Which of the crystals that contain magnesium has the wanted maximum zone-centre phonon frequency without LO shift

Find which of 13 crystals that contain magnesium has a maximum zone-centre phonon frequency without LO shift within 20 cm⁻¹ of 267 cm⁻¹. Each candidate is calculated in turn, using r2SCAN in the unnamed plane-wave code.

The following table lists the mean nearest-neighbour distance for each candidate, taken from earlier calculations.

```
candidate     structure  mean nearest-neighbour distance (Å)
CaMg2ZnCd2S6         Cm                                2.448
MgCdSe2           I-42d                                2.594
Mg2Zn2CdTe5        Imm2                                2.732
MgSiO3             Cmcm                                1.844
Mg2SnO4          spinel                                2.000
CaMgC4             Cmmm                                1.610
NaMgGe           P4/nmm                                2.887
MgS2           P6_3/mmc                                2.258
Mg2GeSnO6          C2/m                                1.978
MgAg2GeSe4          I-4                                2.473
MgGaInO4           Imma                                2.021
Ca2MgO3           P-3m1                                2.284
MgRu            WC type                                2.731
```

Earlier results for crystals that contain magnesium show that those with a larger mean nearest-neighbour distance mostly have a lower maximum zone-centre phonon frequency without LO shift. This guides the choice.

We begin with Mg2Zn2CdTe5, which gives 296 cm⁻¹. The result is too high, so a crystal with a larger mean nearest-neighbour distance comes next: NaMgGe, with a mean nearest-neighbour distance of 2.887 Å. It gives 283 cm⁻¹. This is the crystal we were looking for, so the search ends here.